Searching among crystals that contain tin for a target Young's modulus

Among 17 crystals that contain tin, we look for a Young's modulus of 104.8 GPa, allowing a tolerance of 10.0 GPa. The Young's modulus is computed with SevenNet-0 in SevenNet 0.13.0, one candidate at a time.

The table below lists the mean nearest-neighbour distance of the candidates, as obtained in earlier calculations.

| candidate | structure | mean nearest-neighbour distance (Å) |
|---|---|---|
| Cu5Au5Sn2 | P2 | 2.75 |
| Si5SnC6 | C2 | 1.92 |
| SiGeSn2O8 | Pm | 1.92 |
| SiGeSn2 | P3m1 | 2.54 |
| SnSiO4 | I-4 | 1.69 |
| MgZnSn2As4 | Ama2 | 2.54 |
| Ni3Ag2PdSn2 | Pm | 2.68 |
| KTiSn2O6 | Amm2 | 2.02 |
| Fe13Sn3 | Pm-3m | 2.48 |
| Si3Sn3N8 | C2 | 1.81 |
| Hf2SiSnO8 | I-4m2 | 1.85 |
| Si3SnO8 | Imm2 | 1.80 |
| NiPd2Sn | Pmmn | 2.77 |
| Cd4SiSnO8 | F-43m | 1.97 |
| SiGe2SnO8 | P2 | 1.86 |
| SnTeO4 | Cmmm | 2.13 |
| In2Sn2IBrO6 | Fmmm | 2.20 |

Earlier results for crystals that contain tin show that those with a larger mean nearest-neighbour distance mostly have a lower Young's modulus. This tendency guides the choice among the candidates.

The first candidate is MgZnSn2As4, with a Young's modulus of 38.1 GPa.

This is too low, so a crystal with a smaller mean nearest-neighbour distance comes next: In2Sn2IBrO6, whose mean nearest-neighbour distance is 2.20 Å. It gives 98.4 GPa.

This value agrees with the target of 104.8 GPa within the tolerance, so this crystal is the one looked for.